For Ba2HfTiO6 (P4/mmm), I look for the strain along [100] under uniaxial stress at which the transverse strain comes to 0.28 %, within 0.04 %, using PBEsol in the unnamed code. Keep in mind that the setup allows -1.6, -0.8, +0.8 and +1.6 % and nothing else.

Starting at +0.8 %, I get a value of -0.17 %. The value so far is too low. Since a crystal that is stretched in one direction usually shrinks across it, I move to -0.8 %, which gives 0.18 %. The linear estimate from the last two runs puts the target at about -1.26 %. At -1.6 %, the closest setting I can use, the value is 0.37 %. Although 0.28 % falls between the results for the neighbouring settings -1.6 % and -0.8 %, neither of them comes within the tolerance, so the search ends without a match. Of the two, -1.6 % comes closest with 0.37 %, and interpolating linearly between them puts the target near -1.22 %.